At which pressure does the Drude plasma energy of Be (hcp) reach 5.933 eV, within 0.006 eV? r2SCAN calculations in the unnamed code answer this. Runs are possible at 0, 2.5, 5 and 10 GPa, and at no other setting.

We begin with 0 GPa. The result is 5.907 eV. We start at the end of the available settings, and the value comes out too low. The remaining settings all lie on one side, so we take 2.5 GPa next and find 5.935 eV.

This matches the target 5.933 eV within the tolerance, so no further run is needed. The search uses two runs. If we interpolate between the runs, the value reaches exactly 5.933 eV at about 2.32 GPa.